### Which of the crystals of space group P-6 has the required density of states near the Fermi level

Our task is to find, among 8 crystals of space group P-6, a crystal whose density of states near the Fermi level equals 0.697 states/eV per atom within 0.020 states/eV per atom. Calculations with PBE in SIESTA are carried out for one candidate at a time.

For each candidate, the volume per atom has already been calculated. The table gives these values.

```
candidate	volume per atom (Å³)
Ni3Pd3Si2Ge	13.21
CuPb2S3	29.82
LiMgPt4	15.23
CaCdGeSe3	27.75
Sr2CuS3	31.03
Ni3Pt3Si2Ge	13.34
Ba2CuS3	34.65
Ni3Ir3Si2Ge	12.84
```

Among crystals of space group P-6, a larger volume per atom has mostly gone together with a higher density of states near the Fermi level in earlier results. We use this tendency to choose among the candidates.

We begin with Ni3Pd3Si2Ge, for which the calculation gives 0.267 states/eV per atom. The value lies below the target, which points to a crystal with a larger volume per atom. For Ba2CuS3, with 34.65 Å³, the result is 0.683 states/eV per atom. The value is within the tolerance of the target, and this crystal is the one sought.